# Finding the strain along [0001] under uniaxial stress that gives TaN (P-62m) the wanted density

The task is to find the strain along [0001] under uniaxial stress at which the density of TaN (P-62m) reaches 14.334 g/cm³, within 0.010 g/cm³. We answer this with PBEsol calculations in GPAW. Calculations are limited to this set: -1.6, -0.8, 0, +0.8 and +1.6 %.

Our starting point is 0 %, with a result of 14.401 g/cm³. It helps to remember that stretching a crystal usually lowers its density. Our value is too high, so +0.8 % is the next setting on the right side, and it gives 14.337 g/cm³. That is close enough to 14.334 g/cm³, and the search ends after two runs.